Among 13 films with (100) faces, I wanted to find one with an ionisation energy of 4.973 eV, allowing 0.070 eV. Rather than calculating all of them, I computed the ionisation energy with HSE06@PBE in GPAW 26.7.0 for one candidate after another. I did not relax the structures with the method used for the properties but beforehand, with PBE.

For each candidate I already have the band gap from previous calculations, which the following table lists.

| candidate | crystal structure | film | band gap (eV) |
|---|---|---|---|
| GaAlN2(100) | Pmn2_1 | 9.5 Å | 3.59 |
| Al2Ga3As5(100) | Imm2 | 8.1 Å | 1.75 |
| AlGa4P5(100) | Imm2 | 3.9 Å | 2.71 |
| SiGe(100) | Pmma | 7.9 Å, H-capped | 1.89 |
| Cs2TeC2SN2(100) | – | 8 Å, Te at the surface | 4.34 |
| MgZn2SeS2(100) | I-4m2 | 4.0 Å | 3.69 |
| Al2SeS(100) | Pmn2_1 | 7.5 Å | 2.01 |
| LaClO(100) | P4/nmm | 6.2 Å | 5.61 |
| Mg2Zn2ClF7(100) | – | 13 Å, Cl at the surface | 2.82 |
| Si3Ge(100) | P2/m | 19.2 Å, H-capped | 1.32 |
| KLi2PS4(100) | I-42m | 16.3 Å | 3.48 |
| ZnSb(100) | Pbca | 9.4 Å | 1.30 |
| MgSiN2(100) | Pna2_1 | 8.0 Å | 3.38 |

My choice is guided by earlier results for films with (100) faces, in which those with a larger band gap mostly also show a higher ionisation energy.

A first calculation, for Mg2Zn2ClF7(100), gives 7.896 eV. This is too high, so I turned to a crystal with a smaller band gap: Si3Ge(100), whose band gap is 1.32 eV. It gives 4.946 eV. I stop here, since this crystal meets the target of 4.973 eV.